We want the share of Mg replaced by Zn at which MgSiN2 (Pna2_1) has a mean nearest-neighbour distance of 1.8181 Å, give or take 0.0006 Å. I used PET-OMAD-S in UPET to find it. At the moment the only settings I can compute are 0, 25, 50, 75 and 100 %.

The first run, at 50 %, gives 1.8212 Å. The value is above the target. With a single run the direction is unclear, so I tried 0 %. That gives 1.8275 Å. A straight line through the last two runs reaches the target at about 75 %. The nearest available setting is 75 %, which gives 1.8182 Å. That is within the tolerance, so the search stops here.